The share of Te replaced by Se is adjusted until the mean nearest-neighbour distance of MgZnTe2 (P3m1) lies within 0.007 Å of 2.497 Å. Each run uses PET-OMat-S+D3(BJ) as implemented in UPET 0.3.1. Runs could be carried out at 0, 16.7, 66.7, 83.3 and 100 % and at no other setting.

The initial setting is 16.7 %. It gives 2.617 Å.

This value is too high. A single run does not show which way to go, so a second run is made at 66.7 %. It gives 2.519 Å.

Drawing a straight line through the last two points places the target near 78 %. At 83.3 %, the nearest setting, the result is 2.498 Å.

This value is within the tolerance. The search ends after three runs.

The runs described above are summarised below in chronological order.

```
share replaced (%)	mean nearest-neighbour distance (Å)
16.7	2.617
66.7	2.519
83.3	2.498
```